## Search over biaxial strain in the (111) plane for a target mean nearest-neighbour distance in Ni2AgSn (Heusler)

At which biaxial strain in the (111) plane does the mean nearest-neighbour distance of Ni2AgSn (Heusler) come to 2.598 Å, within 0.003 Å? This is determined by calculations with r2SCAN in the unnamed plane-wave code. Runs can only be made at the following settings: 0, +0.8, +1.6 and +2.4 %.

Run 1 at 0 %: 2.651 Å.

Setting +0.8 % was chosen next. The first run, at the end of the available range, had given a value above the target, which leaves only settings on one side. The run with +0.8 % gives 2.631 Å.

The last two runs, joined by a straight line, point to roughly +2.12 %. Run at +2.4 %: 2.599 Å.

+2.4 % gives 2.599 Å, which is within tolerance. The search is complete after three runs.